Looking for the right electron affinity among films with (11-20) faces

The question is which of 15 films with (11-20) faces reaches an electron affinity of 2.567 eV, give or take 0.100 eV. Each candidate gets its own HSE06@PBE calculation in GPAW. Before any of this, the crystal structures were relaxed using PBE.

For each candidate, the band gap is already known from earlier calculations, as shown in the table.

| candidate | crystal structure | film | band gap (eV) |
|---|---|---|---|
| Ge2SnTeSe2(11-20) | P3m1 | 8.3 Å | 1.173 |
| BN(11-20) | wurtzite | 3.8 Å | 3.576 |
| Al2InP3(11-20) | P3m1 | 6.0 Å | 1.337 |
| Li4CdP2(11-20) | R-3m | 4.4 Å | 2.000 |
| CdS(11-20) | wurtzite | 10.5 Å | 2.548 |
| Li2TaSbO6(11-20) | R-3 | 5.2 Å | 4.178 |
| MgSiO3(11-20) | R3c | 9.8 Å | 5.248 |
| CaIF(11-20) | P6_3/mmc | 11.0 Å | 4.722 |
| Al3SbAs2(11-20) | P3m1 | 8.3 Å | 1.534 |
| AlSb(11-20) | wurtzite | 8.8 Å | 1.804 |
| Mg2SeS(11-20) | P3m1 | 4.1 Å | 4.192 |
| AlGaO3(11-20) | R3c | 4.9 Å | 3.525 |
| ZnCd2Te3(11-20) | P3m1 | 4.6 Å | 2.722 |
| MgZnSeS(11-20) | P3m1 | 10.1 Å | 3.384 |
| MgBe3O4(11-20) | P3m1 | 7.2 Å | 5.548 |

So to pick the next candidate, we lean on what earlier results show for films with (11-20) faces: those with a larger band gap mostly have a smaller electron affinity.

Our first calculation is for BN(11-20), and it gives 3.514 eV. Since the result is above the target, we pick MgSiO3(11-20) with its larger band gap of 5.248 eV. That gives 2.567 eV. This crystal fits, and the search ends after two runs.